**Setting the formation energy of GeSnS4 (I-4) by share of S replaced by Te**

This memo tracks a search on GeSnS4 (I-4). The share of S replaced by Te is varied until the formation energy is -0.1423 eV/atom within 0.0200 eV/atom. All runs use PBEsol in VASP 6.6.1. The run grid is fixed at 0, 25, 50, 75 and 100 %. Points between these settings cannot be run.

Start at 75 %. Result: -0.0793 eV/atom. Too high. The direction is not yet known. A probe at 100 % gives -0.0001 eV/atom. A linear estimate puts the target near 55 %. The run at 50 %, the nearest available, gives -0.1507 eV/atom. The result is close enough to -0.1423 eV/atom. The search ends here, after three runs.